We search 15 crystals that contain lanthanum for a Debye temperature of 241.86 K, within 20.00 K, calculating one candidate at a time with PET-OMat-S+D3(BJ) in UPET. Values of the volume per atom for all candidates were available from earlier calculations and are collected below.

```
candidate             volume per atom (Å³)
La3LuN4 (Pm-3m)                      17.09
NaLaMgMoO6 (F-43m)                   11.94
LaScB2S6 (R-3)                       21.50
LaLuO3 (P-6m2)                       19.71
LaScO3 (P-6m2)                       18.56
LaLu3N4 (Pm-3m)                      14.48
RbKLa2Se4 (C2/m)                     32.39
LaSc5GaN7 (Cm)                       12.10
LaYSe3 (Pnma)                        27.49
LaSc6InN8 (C2/m)                     12.36
La2Se2S (P-6m2)                      33.91
LaScSe3 (Pnma)                       25.04
LaFe2BiO6 (R3)                       12.40
RbKLa2S4 (C2/m)                      29.12
LaAgSe2 (P2_12_12_1)                 26.61
```

For crystals that contain lanthanum, earlier results indicate that the Debye temperature is mostly lower where the volume per atom is larger. The choice of candidates follows this.

The first candidate is LaScSe3, with a Debye temperature of 263.44 K. The result exceeds the target. The next candidate therefore has a larger volume per atom: LaYSe3 (27.49 Å³), which gives 225.55 K. With a result inside the tolerance, this is the crystal sought, found after two runs.